Here the strain along [001] under uniaxial stress is varied until the calculated volume per atom of Fe3Ni3C2 (C2) lies within 0.009 Å³ of 9.574 Å³. All runs use PBEsol in Quantum ESPRESSO. Calculations are limited to a fixed set of settings, namely -4.5, -3, -1.5 and 0 %.

A first calculation at 0 % yields 9.601 Å³. It is known that stretching a crystal usually gives it more volume. With the value so far too high, the workflow continues on the side this indicates and calculates −1.5 %, which yields 9.557 Å³. The settings −1.5 % and 0 % are neighbours among those available, and the target of 9.574 Å³ lies between their results, yet neither result falls within the tolerance. The closest is −1.5 %, with 9.557 Å³. A straight line between the two results reaches the target at about −0.9 %.